## Crystals of space group R-3m: looking for a given maximum zone-centre phonon frequency without LO shift

We are looking for a crystal among 12 crystals of space group R-3m whose maximum zone-centre phonon frequency without LO shift is 344 cm⁻¹, give or take 10 cm⁻¹. Each candidate is calculated separately with rev-vdW-DF2 in VASP.

We start from the bulk modulus of each candidate, which earlier calculations provide. The table shows the values.

\begin{tabular}{lr}
\hline
candidate & bulk modulus (GPa) \\
\hline
C & 159.0 \\
La2GeBr2 & 25.1 \\
As & 48.9 \\
NiBr2 & 27.2 \\
P2Te2Se & 40.9 \\
SnPbCl4 & 18.5 \\
La2GeCl2 & 26.9 \\
MgGa2Se4 & 33.6 \\
AlSiTe & 33.0 \\
AlSiSe & 38.3 \\
FeCl2 & 27.8 \\
HgCl2 & 22.2 \\
\hline
\end{tabular}

Among crystals of space group R-3m, a higher bulk modulus mostly goes with a higher maximum zone-centre phonon frequency without LO shift, according to earlier results. That helps us decide which candidate to try. The search begins with SnPbCl4. Its maximum zone-centre phonon frequency without LO shift is 197 cm⁻¹. That is too low, so we move to a crystal with a higher bulk modulus: AlSiTe, at 33.0 GPa. It gives 472 cm⁻¹. A linear estimate from the last two results points to a bulk modulus of roughly 26.3 GPa. The closest candidate left is La2GeCl2, at 26.9 GPa, which gives 201 cm⁻¹. Too low. We pick FeCl2, whose bulk modulus is higher at 27.8 GPa, and obtain 274 cm⁻¹. After four runs, the search ends without a match. Going by the results so far and the rule we used to choose candidates, the crystal we want should have a bulk modulus between 27.8 GPa and 33.0 GPa, but none of the untried candidates falls in that range. The closest result was the one for FeCl2, at 274 cm⁻¹.